At which pressure does Sr2PtS2O2 (Imm2) attain a density of 6.13 g/cm³, within a tolerance of 0.03 g/cm³? Calculations with PET-OMat-S in UPET 0.3.1 are used to answer this. Calculations are available only at the following settings: 0, 3, 6 and 9 GPa.

Starting at 0 GPa, the value obtained is 5.78 g/cm³.

The present value is too low. As pressure raises the density, the appropriate next setting is 3 GPa. The calculation at this setting gives 5.98 g/cm³.

Fitting a straight line to the two most recent runs gives an estimate of about 5.2 GPa. The nearest setting that can be used is 6 GPa, where the result is 6.15 g/cm³.

This is sufficiently close to 6.13 g/cm³, and the search concludes at this point.